## Adjusting biaxial strain in the (0001) plane to obtain a given strain normal to the plane for Li2ZrN2 (P-3m1)

The question taken up next concerns Li2ZrN2 (P-3m1): which biaxial strain in the (0001) plane gives it a strain normal to the plane of 0.43 %, to within 0.08 %? It is settled by calculations with r2SCAN in VASP. Calculations are available at -1.6, -0.8, +0.8 and +1.6 % and at no other settings.

The search opens with a run at +0.8 %, which gives -0.47 %. With the current result too low, the next step follows from the fact that a crystal that is stretched in a plane usually gets thinner across it. That step is -1.6 %, and its value is 0.87 %. According to a straight line through the two most recent results, the target lies at about -0.81 %. Since the nearest setting available is -0.8 %, the next run is made there and gives 0.44 %. The target of 0.43 % is thereby met within the tolerance, after three runs in all.